Calculations with r2SCAN in VASP are used to find the strain along the line at right angles to a shortest lattice vector under uniaxial stress at which the band gap of BiSb3Te3Se3 (single layer) matches 0.85 eV, with a tolerance of 0.01 eV. The crystal structures used in these calculations had previously been relaxed with PBEsol. Runs were possible at 0, +1, +2 and +3 % only, and the discussion below is confined to these settings.

The search begins at 0 %, where the result is 1.09 eV. An extreme setting was chosen for the first run, and the result exceeds the target. Consequently the search is confined to one side of the range. The next run, at +2 %, returns 0.94 eV. A linear estimate based on the last two runs places the target near +3.2 %. The closest setting that can be used is +3 %, and there the result is 0.85 eV. This is sufficiently close to the target value of 0.85 eV, and the search ends here.